Selecting a crystal with a target surface energy from films that contain caesium

Among 9 films that contain caesium, the search is for a crystal with a surface energy of 0.256 J/m², within 0.008 J/m², and the candidates are taken one by one and calculated with SevenNet-l3i5 using SevenNet.

As a starting point, the table below collects the mean nearest-neighbour distance of each candidate, as obtained in earlier calculations.

| candidate | crystal structure | film | mean nearest-neighbour distance (Å) |
|---|---|---|---|
| CsIBr2(10-10) | R-3m | 7.4 Å | 2.98 |
| Cs3K2AgSb2(11-20) | R-3m | 9.3 Å | 3.33 |
| CsTlI2(10-10) | P-3m1 | 4.5 Å | 3.56 |
| Cs2O(11-20) | R-3m | 4.1 Å | 2.64 |
| CsRbGeF6(110) | F-43m | 9.5 Å | 2.10 |
| Cs2PtI3Cl3(11-20) | R3m | 4.0 Å | 2.72 |
| Cs3AlF6(110) | Fm-3m | 6.5 Å | 2.15 |
| CsC8(10-10) | P6/mmm | 4.3 Å | 1.50 |
| CsNaAu2(110) | P4/mmm | 11.1 Å | 3.10 |

Among films that contain caesium, a larger mean nearest-neighbour distance has mostly gone together with a lower surface energy in earlier results, which provides a guide for the search.

The search opens with CsIBr2(10-10), for which the surface energy comes to 0.038 J/m². The result lies below the target, so the next candidate should have a smaller mean nearest-neighbour distance. This is Cs2PtI3Cl3(11-20), whose mean nearest-neighbour distance is 2.72 Å, and it yields 0.044 J/m². This falls short of the target, and the search therefore turns to a crystal with a smaller mean nearest-neighbour distance, namely Cs2O(11-20) (2.64 Å). Its result is 0.171 J/m². The result is too low, so a candidate with a smaller mean nearest-neighbour distance is needed, and Cs3AlF6(110), at 2.15 Å, gives 0.252 J/m². With this result, the crystal in question is identified as the one that was sought, after four runs in total.